Finding the shear strain between [110] and [001] that gives CdSiAs2 (I-42d) the minimum direct gap I want

The question is at which shear strain between [110] and [001] the minimum direct gap of CdSiAs2 (I-42d) reaches 1.03 eV, within 0.01 eV, and SCAN+rVV10 calculations in VASP are used to find it. Keep in mind that the available settings are limited to 0, +1.5, +3 and +4.5 %.

Starting at 0 %, the calculation yields 1.05 eV.

The first run used the setting at the very end of the range, and its result was too high, so the search continued with the settings on the only side left, beginning with +1.5 %. It gave 1.03 eV. That meets the target within the tolerance, so we can stop here.